At which pressure does the lattice parameter a of SrCaTiSnO6 (Pmmm) reach 3.896 Å, within 0.003 Å? This is answered by calculations with PBEsol in GPAW. We can perform runs at 0, 2.5, 5, 7.5 and 10 GPa, but at no other settings.

Run 1 is made at 7.5 GPa. It gives 3.912 Å.

The value so far is too high. Since pressure usually shortens the lattice parameters, the next run moves to 10 GPa, which gives 3.897 Å.

This value satisfies the tolerance, so the protocol stops at this point.